Calculations with r2SCAN+D3(BJ)-ATM in the unnamed plane-wave code were made to find at which pressure the band gap of V2O5 (Pmmn) would come to 1.99 eV, with a tolerance of 0.01 eV. No settings other than 0, 0.5, 1 and 2 GPa could be used for the runs.

Starting at 0.5 GPa, the calculation gave 2.09 eV.

The value was too high. Since one run alone did not indicate the direction, a second one followed at 0 GPa, giving 2.13 eV.

A straight line through the two most recent runs met the target at roughly 1.75 GPa. Since 2 GPa was the nearest available setting, it was taken next. It gave 1.99 eV.

It fell within the tolerance, so the search stopped at this point.